## Finding the pressure that gives TiCo3Ru3Mo (P4mm) a chosen mean nearest-neighbour distance

At what pressure is the mean nearest-neighbour distance of TiCo3Ru3Mo (P4mm) equal to 2.530 Å, within 0.001 Å? PBEsol calculations in VASP give the answer. The available settings are 0, 2, 4 and 6 GPa, and no others can be run.

A run at 0 GPa yields 2.542 Å. 2 GPa comes next, because pressure usually brings the atoms closer together and the value so far is too high. It gives 2.536 Å.

The last two results, joined by a straight line, hit the target at about 4.0 GPa. A run at 4 GPa, the nearest setting, gives 2.530 Å. This is within the tolerance of the target, so the search ends.

For reference, the runs above are listed here in the order they were done.

<table>
<tr><th>pressure (GPa)</th><th>mean nearest-neighbour distance (Å)</th></tr>
<tr><td>0</td><td>2.542</td></tr>
<tr><td>2</td><td>2.536</td></tr>
<tr><td>4</td><td>2.530</td></tr>
</table>